For CsRb3I2Br2 (I4/mmm), the formation energy depends on the share of Rb replaced by K. We look for the setting that gives -1.7169 eV/atom, within 0.0010 eV/atom, using PBE in GPAW. Only a fixed set of settings can be run: 0, 33.3, 66.7 and 100 %.

The first run, at 100 %, gives -1.7020 eV/atom. The first setting tried was the outermost one available. The value it produced was too high. Only one direction is left open. The next run uses 66.7 % and returns -1.7127 eV/atom. The change helped, yet the target is still ahead. The next run, at 0 %, yields -1.7296 eV/atom. With the target between the results at 0 % and 66.7 %, the obvious next step is 33.3 %. It yields -1.7176 eV/atom. This is within the tolerance of the target, so the search ends after four runs.